The mean nearest-neighbour distance of crystals that contain palladium: a search for a target value

There are 17 crystals that contain palladium to choose from. The aim is a mean nearest-neighbour distance of 2.6616 Å, within 0.0100 Å. Candidates are calculated one after the other with PET-OMAD-S in UPET 0.3.1. For every candidate, the mean atomic mass is already known. The table lists it.

```
candidate	structure	mean atomic mass (u)
Ti4PdPt3Si3Sn	R3m	90.5
SrPd2Ge2	I4/mmm	89.1
Rb2Pd3Se4	Fddd	89.6
Y2InPdSn4	P4/mmm	109.2
Zr2TiPdSi4	Pm	56.1
InCuPd2	P-6m2	97.8
HfPd	Cmcm	142.5
PdIr	Pmmm	149.3
CsRb3Pd2C4	Cm	65.0
TiPdSi2	Pmn2_1	52.6
TiHgPd2	Heusler	115.3
TiZnPd2	Heusler	81.5
MgZnPd2	Heusler	75.6
Mg2PdPt	C2/m	87.5
Au3Pd	Cu3Au type	174.3
CuPd3	Cu3Au type	95.7
AuPd3	R-3m	129.1
```

We draw on earlier results for crystals that contain palladium. In these, a higher mean atomic mass usually comes with a larger mean nearest-neighbour distance. The search is guided accordingly. The search starts with TiPdSi2, which gives 2.5369 Å. The result lies below the target. We therefore turn to a crystal with a higher mean atomic mass: MgZnPd2, at 75.6 u. Its value is 2.6589 Å. With this result the target is met. The search ends here.